Candidates are calculated one after another until one has an elastic constant C33 of 69 GPa, within 10 GPa. The pool holds 8 crystals that contain indium. The method is MACE-MPA-0 in MACE 0.3.16.

Earlier calculations provide the mean nearest-neighbour distance for all candidates. The table gives them.

```
candidate   structure  mean nearest-neighbour distance (Å)
BaIn2SbP       P6_3mc                                 2.91
AlGaIn2Sb4        R3m                                 2.74
ScInO2       P6_3/mmc                                 2.16
InCu6Sn        P4/mmm                                 2.73
ScAl2InO6       P-3m1                                 1.94
GaIn4Sb5          R3m                                 2.81
InBN2             R3m                                 1.71
AlInCu2S4       P-3m1                                 2.23
```

This search draws on earlier results for crystals that contain indium. In those, the elastic constant C33 was mostly lower when the mean nearest-neighbour distance was larger. The next candidate is chosen accordingly.

First, InCu6Sn is calculated. It gives 147 GPa.

This is above the target. The next candidate should have a larger mean nearest-neighbour distance. The choice is BaIn2SbP (2.91 Å), which gives 56 GPa.

The linear estimate from the last two results is a mean nearest-neighbour distance of roughly 2.88 Å. GaIn4Sb5, with 2.81 Å, is the closest of those left, and its result is 80 GPa.

No match was found. For the wanted crystal, the mean nearest-neighbour distance should lie between 2.81 Å and 2.91 Å. This follows from the results so far and from the rule that guided the search. No candidate left untried falls between these values. The result nearest to this range was that of GaIn4Sb5, at 80 GPa.